The biaxial strain in the (0001) plane at which MoS2 (P6_3/mmc) reaches a chosen minimum direct gap

The question is which biaxial strain in the (0001) plane gives MoS2 (P6_3/mmc) a minimum direct gap of 2.16 eV, to within 0.03 eV, and it is answered by GLLB-SC calculations in GPAW. All structures had been relaxed with PBE+D3(BJ) before the properties were calculated with a different method. Calculations are available only at -2, -1, 0, +1 and +2 %, so the answer has to be chosen from among these settings.

We begin at −2 % and obtain 2.30 eV. We started at one end of the available settings, and the value there is too high. Only the settings on the opposite side can help, so the next run uses −1 % and yields 2.16 eV. This is within the tolerance, so the search ends here after two runs.